The search described below seeks the biaxial strain in the (010) plane at which PtMo (Pmma) has a Fermi velocity of 5.61 ×10⁵ m/s, within 0.03 ×10⁵ m/s, with every run done with HSE06 in the unnamed code. Runs are available at -2.4, -1.6, -0.8 and 0 % and at no other settings, which means the setting in question can only be one of these.

The first run, at 0 %, gives 5.77 ×10⁵ m/s. With the first run placed at an extreme setting and its result too high, the remaining choices all lay on one side of it. The search therefore continued with -1.6 %, and the result there was 5.38 ×10⁵ m/s. A straight line through the last two runs reaches the target at about -0.66 %, so the nearest available setting, -0.8 %, is taken next and gives 5.61 ×10⁵ m/s. This satisfies the tolerance, and the search is complete.

The table below lists every run described above, in the order in which it was carried out.

\begin{tabular}{lr}
\hline
strain (\%) & mean Fermi velocity (×10⁵ m/s) \\
\hline
0 & 5.77 \\
-1.6 & 5.38 \\
-0.8 & 5.61 \\
\hline
\end{tabular}